Runs with PET-OMAD-S in UPET are used to find the share of Sb replaced by As at which BaMg2Sb2 (P-3m1) reaches a Poisson's ratio of 0.2353. A deviation of up to 0.0005 is accepted. The runs are limited to 0, 25, 50, 75 and 100 %.

We start at 25 %. The result is 0.2339. This lies below the target. A second run at 75 % should show which way to go. It yields 0.2190.

The result moved away from the target. Reversing the direction, we run at 0 % and get 0.2362. The target of 0.2353 lies between the results for 0 % and 25 %. Neither result is within the tolerance. The closer one is 0 %, with 0.2362. A straight line between the two results reaches the target at about 10 %.